# Finding the biaxial strain in the (0001) plane that gives Hf3SnO8 (P3m1) the wanted minimum direct gap

The goal is to find the biaxial strain in the (0001) plane at which the minimum direct gap for Hf3SnO8 (P3m1) comes to 3.77 eV, within 0.01 eV. I ran LDA calculations in VASP at several settings. Keep in mind that runs are only possible at -0.8, 0, +0.8 and +1.6 %, so the answer has to be one of those settings.

First run: +0.8 %, giving 3.83 eV. The value is above the target, but a single run doesn't show the direction. A second run at 0 % gives 3.87 eV.

A straight-line fit to the last two runs points to about +2.00 %. The nearest setting is +1.6 %, with a result of 3.77 eV. That's within the tolerance, so the search is done.